Take KScSn2O6 (P4/mmm). Which pressure gives it a density of 5.59 g/cm³, to within 0.02 g/cm³? We'll find out by running PBEsol in GPAW 26.7.0. The choices are 0, 4, 8 and 12 GPa. Those are the only settings we can run.

Start with 12 GPa. It comes out at 5.82 g/cm³. Right now we are too high. Here is the physics: pressure raises the density. That points to 4 GPa. The result is 5.59 g/cm³. That is within the tolerance. We stop here.